Target maximum zone-centre phonon frequency without LO shift for RbLuAsI (R3m): a scan over pressure

The target is a maximum zone-centre phonon frequency without LO shift of 175.69 cm⁻¹ for RbLuAsI (R3m), with a tolerance of 0.80 cm⁻¹. The setting varied is the pressure. Each run uses PBEsol in the unnamed plane-wave code. Calculations could be carried out at 0, 1, 2 and 4 GPa and at no other settings.

At 0 GPa, the calculation yields 170.95 cm⁻¹.

Since the first setting lies at one end of the range, a result that is too low leaves only one side open. The search moves to 1 GPa. This run gives 175.42 cm⁻¹.

The result is within the tolerance. No further runs are needed.